The task is to find the biaxial strain in the (010) plane at which the maximum zone-centre phonon frequency without LO shift of GaInS3 (Cmc2_1) reaches 399.6 cm⁻¹, within 1.0 cm⁻¹. We answer this with r2SCAN+D3(BJ) calculations in the unnamed plane-wave code. In this workflow the setting can take the values -1.5, -0.75, 0, +0.75 and +1.5 % and nothing in between.

Our first setting is 0 %. The result is 393.8 cm⁻¹. This is below the target, and one run does not show which way to go, so a second run is made at +1.5 %. It gives 381.8 cm⁻¹. From a straight line through the last two points, the target should lie near −0.73 %. The nearest setting we can use is −0.75 %, and it gives 399.7 cm⁻¹. That is close enough to 399.6 cm⁻¹ to fall within the tolerance, and the search stops after three runs.